Calculations with HSE06 in the unnamed code are used to find out at which biaxial strain in the (001) plane the density of Ti3Sn (Cu3Au type) equals 6.171 g/cm³, to within 0.006 g/cm³. Runs are available only at the following settings: -1.6, -0.8, 0, +0.8 and +1.6 %.

A first run is made at 0 %. It gives 6.111 g/cm³.

A result that is too low can be corrected with a known relation, namely that stretching a crystal usually lowers its density. Following it, the search continues at -1.6 %, which gives 6.171 g/cm³.

With this result inside the tolerance, the workflow stops, having used two runs in total.